**Locating a crystal with a set effective electron mass among crystals that contain zinc**

Among 13 crystals that contain zinc, one with an effective electron mass of 0.633 mₑ (tolerance 0.020 mₑ) is sought. Candidates are calculated one by one using PBEsol in VASP 6.6.1. The candidates and their band gaps, as obtained in earlier calculations, are listed here.

| candidate | band gap (eV) |
|---|---|
| CaTi2ZnO6 (P4/mmm) | 0.90 |
| ZnHgSiSe2S2 (C2) | 1.01 |
| HfZnO3 (R3c) | 3.54 |
| Mg5ZnO6 (Cmmm) | 2.73 |
| CdZnS2 (P-4m2) | 1.38 |
| Zn2Pb2Te2SeS (P3m1) | 0.52 |
| TiZnCl6 (R-3) | 1.73 |
| ZnCd3Te2SeS (Cm) | 0.49 |
| MgZnHgTe3 (C222_1) | 0.83 |
| MgZn3Te4 (P3m1) | 1.27 |
| Hf2Zn2GeO8 (C2/m) | 2.62 |
| ZnHgS2 (P2) | 0.34 |
| La2HfZnO6 (Fm-3m) | 1.81 |

For crystals that contain zinc, earlier results link a larger band gap to a mostly larger effective electron mass. The next candidate is chosen on that basis.

Run 1: ZnHgSiSe2S2, 0.172 mₑ. This is too low, so a crystal with a larger band gap is next: La2HfZnO6, with 1.81 eV. It gives 0.636 mₑ. This crystal meets the target, and no further candidates need to be checked.